At which share of O replaced by Cl does the distance to the site's neighbours of Si3GeO8 (Pmmm) reach 2.1276 Å, within 0.0060 Å? This is answered by calculations with PET-OMat-S in UPET. Only the settings 0, 4.17, 6.25 and 12.5 % can be computed.

Starting at 0 %, the calculation gives 1.8225 Å. Since the first run sat at the end of the available range and fell short of the target, the remaining candidates all lie on one side. 6.25 % is taken next and yields 2.1421 Å. The target lies between the results at 0 % and 6.25 %, so the next run is at 4.17 %, between the two. It gives 2.1262 Å. This agrees with the target of 2.1276 Å to within the tolerance, which ends the search after three runs.